Adjusting biaxial strain in the (010) plane to reach a chosen mean nearest-neighbour distance in TiMo3Se4S4 (Pmm2)

Goal for TiMo3Se4S4 (Pmm2): find the biaxial strain in the (010) plane that gives a mean nearest-neighbour distance of 2.4901 Å, to within 0.0010 Å. Runs are done in VASP at the rev-vdW-DF2 level. We can set up runs at 0, +1, +2 and +3 % and at no other setting.

Starting at 0 %, the calculation gives 2.4750 Å. So far the value is too low. Known from physics: stretching a crystal usually moves its atoms apart. Next run uses +1 % and gives 2.4821 Å. On a linear estimate the target lies at about +2.1 %. The closest setting that can be run is +2 %: 2.4896 Å. That is within the tolerance of the target, so the search stops here.